We want the pressure at which CdHgAsCl (P3m1) has a lattice parameter c of 6.964 Å, give or take 0.009 Å. The runs below use PET-OMat-S in UPET. Only the following settings are available for the runs: 0, 0.5, 1 and 1.5 GPa.

The first run, at 0 GPa, gives 7.078 Å. At this point the result is too high. The physics helps here: pressure usually shortens the lattice parameters. So 0.5 GPa is the sensible next step, and it returns 7.031 Å. From the last two results, a straight line hits the target at roughly 1.21 GPa. The nearest setting, 1 GPa, gives 6.984 Å. That step went the right way but not far enough, so the next run is further on, at 1.5 GPa. It gives 6.938 Å. No setting hits the target. The neighbouring settings 1 GPa and 1.5 GPa give results on either side of 6.964 Å, but neither is within the tolerance. The closer one is 1 GPa, with 6.984 Å. A straight line between the two results reaches 6.964 Å at about 1.22 GPa.